## Target Young's modulus: a search through crystals that contain lithium

The question is which of 9 crystals that contain lithium has a Young's modulus of 52.1 GPa, within 4.0 GPa. The Young's modulus is calculated with PBE+D3(BJ) in GPAW 26.7.0, one candidate at a time.

Input data: the mean nearest-neighbour distance of each candidate, from earlier calculations.

```
candidate           mean nearest-neighbour distance (Å)
Li2Be2SeC (P4mm)                                 2.0852
LiBiSCl2 (Cmcm)                                  2.5344
BaLiBi (P-62m)                                   3.2830
Li2Be2CS (P4mm)                                  2.0482
LiBeP (P4/nmm)                                   2.3028
LiI (rock salt)                                  2.9323
Li5GaTeN2 (P4/mmm)                               2.0861
LiBiCl4 (C2/m)                                   2.6249
LiCl (rock salt)                                 2.5168
```

Guide for the search: earlier results for crystals that contain lithium. In these, the Young's modulus is mostly lower where the mean nearest-neighbour distance is larger.

LiCl is calculated first. It gives 65.4 GPa. Since the value is too high, LiBiCl4 follows. Its mean nearest-neighbour distance of 2.6249 Å is larger. The calculation gives 22.8 GPa. A straight line through the last two results puts the target at a mean nearest-neighbour distance of about 2.5505 Å. Among those left, LiBiSCl2 comes nearest, at 2.5344 Å. It gives 54.0 GPa. The condition is fulfilled by this crystal. No further candidates are examined.